### Which of the crystals of four elements has the wanted Debye temperature

Which of 13 crystals of four elements has a Debye temperature of 171.64 K, within 20.00 K? To find out, I calculated the Debye temperature with MACE-MPA-0 in MACE for one candidate after another.

For reference, this table shows the mean nearest-neighbour distance of each candidate from earlier calculations.

```
candidate            mean nearest-neighbour distance (Å)
ZnAg2SiSe4 (I-4)                                   2.430
YGaIn2N4 (Pm)                                      2.094
Al4GeSb2Te (I-42m)                                 2.569
CaCdC2O6 (P2_1/c)                                  1.504
MnAlFeAu (F-43m)                                   2.634
Li2NbCr3O8 (R-3m)                                  2.011
AlFe2BiO6 (R3)                                     2.001
Ca2SiGeO6 (Fm-3m)                                  1.969
CaLa2CdAg4 (P4/mmm)                                3.214
FeCoPdPt (Pmmm)                                    2.678
AlIn2As2P (Imm2)                                   2.494
Zr2Hf2SeS7 (Cm)                                    2.564
Hf2SiGeO8 (Cmm2)                                   1.879
```

The choice of candidates follows earlier results for crystals of four elements: there, those whose mean nearest-neighbour distance is larger mostly have a Debye temperature that is lower. The search began with Zr2Hf2SeS7, which gave a Debye temperature of 252.79 K. Too high. I picked FeCoPdPt next, with a larger mean nearest-neighbour distance of 2.678 Å, and obtained 377.65 K. With FeCoPdPt the value moved away from the target, which the rule of thumb did not predict. The mean nearest-neighbour distance is not the whole story, and I continued. Since the result was too high, the next candidate needed a larger mean nearest-neighbour distance. I chose CaLa2CdAg4, with 3.214 Å, and got 162.40 K. That matches the target of 171.64 K within the tolerance, which makes this crystal the one sought. The search took three runs.